# The Debye temperature of ZrCo2Si2 (I4/mmm) as a function of pressure

At what pressure is the Debye temperature of ZrCo2Si2 (I4/mmm) equal to 587.13 K, within 3.00 K? We settle this with PBEsol calculations in VASP 6.6.1. In this set of calculations, runs are possible at 0, 5, 10, 15 and 20 GPa and nowhere in between.

Our first calculation is at 10 GPa, and it gives 622.67 K. That is too high, and one run cannot tell us which way to go, so we try 0 GPa next. It gives 587.46 K. That meets the target, so we stop after two runs.